At what biaxial strain in the (001) plane does ScAlN2 (P-4m2) reach an elastic constant C12 of 73.8 GPa, to within 0.5 GPa? Calculations with PBEsol in Quantum ESPRESSO 7.5 answer this. The runs are restricted to -1, 0, +1 and +2 %. No other settings can be used.

A first calculation at 0 % yields 66.0 GPa. This is below the target. With only one point, the direction is not yet clear, so we try -1 % next, which gives 63.9 GPa.

That moved away from the target, so we turn round and try +1 %, on the other side, which gives 69.3 GPa. From a straight line through the last two runs, the target should lie near +2.7 %. A run at +2 %, the nearest setting on offer, gives 73.9 GPa. That is within the tolerance, and the search is complete.